For LiBr (rock salt), the share of Li replaced by K is varied until the volume per atom reaches 28.8 Å³ within 0.8 Å³. Each run is a PBEsol calculation in VASP. No values are stored for settings other than 0, 25, 50, 75 and 100 %.

A first calculation at 25 % yields 25.0 Å³. At this point the value is too low. To find out which way to go, a run at 50 % is added, and it gives 29.0 Å³. That result is close enough to 28.8 Å³, and the search stops after two runs.